### Searching crystals of space group Pmn2_1 for a target bulk modulus

Which of 11 crystals of space group Pmn2_1 has a bulk modulus of 29 GPa, within 3 GPa? The bulk modulus is calculated with PET-OMat-S in UPET 0.3.1, one candidate at a time.

For each candidate, the mean nearest-neighbour distance is already known from previous calculations:

| candidate | mean nearest-neighbour distance (Å) |
|---|---|
| HfTaSiGe | 2.634 |
| HfMnSi2 | 2.467 |
| Pd2SiGe | 2.496 |
| PtIrSiGe | 2.465 |
| Cd3WN4 | 2.033 |
| ZrNiSiGe | 2.468 |
| Ta2VN3 | 2.161 |
| Sr2Ca2GeSn | 3.205 |
| ZrPtGe2 | 2.609 |
| CoNiSiGe | 2.311 |
| MgNi2AgGe2 | 2.507 |

Earlier data on crystals of space group Pmn2_1 show a tendency that helps here. Those with a larger mean nearest-neighbour distance mostly have a lower bulk modulus, and the next candidate is chosen accordingly.

The first calculation, for PtIrSiGe, gives a bulk modulus of 180 GPa.

The value is too high. A larger mean nearest-neighbour distance should help, so Sr2Ca2GeSn (3.205 Å) is next. Its result is 29 GPa.

This crystal meets the target of 29 GPa, and the search stops after two runs.